We look for the pressure at which Nb3Co2NiRu6 (Pmm2) has a lattice parameter a of 3.7709 Å. A difference of 0.0030 Å is allowed. The runs use PET-OMat-S in UPET. We can only run the calculation at 0, 4, 8 and 12 GPa. No other settings are available.

Our first calculation is at 8 GPa. It yields 3.7878 Å. So far the result is too high. Because pressure usually shortens the lattice parameters, the next setting is 12 GPa. It gives 3.7691 Å. That is close enough. 12 GPa gives 3.7691 Å, which matches the target of 3.7709 Å. To hit 3.7709 Å exactly, the setting would be about 11.61 GPa, interpolated between the runs.